The search covers 9 crystals of space group Cmcm. The goal is a net spin moment per atom of 0.283 μB within 0.020 μB, calculated for each candidate in turn with PBE in SIESTA 5.4.2. Earlier calculations give the mean nearest-neighbour distance for every candidate. We collect these values in the following table.

| candidate | mean nearest-neighbour distance (Å) |
|---|---|
| KLaCrO4 | 2.102 |
| CaCoSO | 2.173 |
| NaCrF3 | 2.149 |
| CaFeSO | 2.208 |
| NaVNiO4 | 1.832 |
| NaFeF3 | 2.141 |
| CrNiO4 | 1.720 |
| CdIrO3 | 2.083 |
| VPO4 | 1.627 |

Among crystals of space group Cmcm, those with a larger mean nearest-neighbour distance mostly have a larger net spin moment per atom in earlier results, and this guides our choice. You start with CaCoSO, which gives 0.698 μB. To bring the value down, you take NaVNiO4, with a smaller mean nearest-neighbour distance (1.832 Å), and obtain 0.285 μB. That matches the target of 0.283 μB, and the search ends after two runs.